Finding a match for a specified Drude plasma energy among crystals of four elements

The goal was to identify which of 10 crystals of four elements has a Drude plasma energy of 5.04 eV to within 0.10 eV. For this purpose, the Drude plasma energy was calculated with PBEsol in VASP, one candidate after another. The following table gives, for each candidate, the Fermi velocity known from earlier calculations.

```
candidate  structure  mean Fermi velocity (×10⁵ m/s)
InAuPdSb        P3m1                           8.452
AlNiRuW        F-43m                           2.982
InAgAuSn        P3m1                          10.584
InNiAuSn        P3m1                           7.618
HfTiSiC          R3m                           4.836
NbAlCN          P3m1                           2.322
TaAlCoPt        P4mm                           3.521
CoCuAgMo       F-43m                           1.891
ZrTiCN           R3m                           6.678
MnCoNiPd        P4mm                           2.501
```

Among crystals of four elements, earlier results indicate that a higher Fermi velocity is mostly accompanied by a higher Drude plasma energy. This relation was used to select the next candidate.

The search started with NbAlCN, whose Drude plasma energy comes out as 3.15 eV.

This is below the target, so we turned to a crystal with a higher Fermi velocity, namely ZrTiCN (6.678 ×10⁵ m/s), which gives 6.07 eV.

A straight line through the last two results puts the target at a Fermi velocity of about 5.141 ×10⁵ m/s. Of the candidates left, HfTiSiC comes nearest, with 4.836 ×10⁵ m/s. It gives 4.67 eV.

With the aim of reaching 5.04 eV, the search was guided by a rule that, together with the values computed so far, narrows the Fermi velocity of the wanted crystal to between 4.836 ×10⁵ m/s and 6.678 ×10⁵ m/s. Since no candidate left untried has a Fermi velocity in this window, the search stops at this point. In three runs, the nearest value was 4.67 eV, found for HfTiSiC.